Calculations with PBEsol in GPAW 26.7.0 were used to determine at which share of Ge replaced by Si the lattice parameter b of ZnGeAs2 (Ama2) came to 7.9894 Å, within 0.0050 Å. The calculations were restricted to the settings 0, 25, 50, 75 and 100 %, and no other values were accessible.

A first run was made at 50 % and gave 7.9408 Å.

Too low a value had been obtained, and with only one run the direction was unclear. At 75 %, the second run gave 7.9129 Å.

Drawing a straight line through the last two results placed the target near 6 %. The closest setting available was 0 %, and it gave 7.9869 Å.

The result lay within the tolerance of the target, so the search for 7.9894 Å was complete after three runs.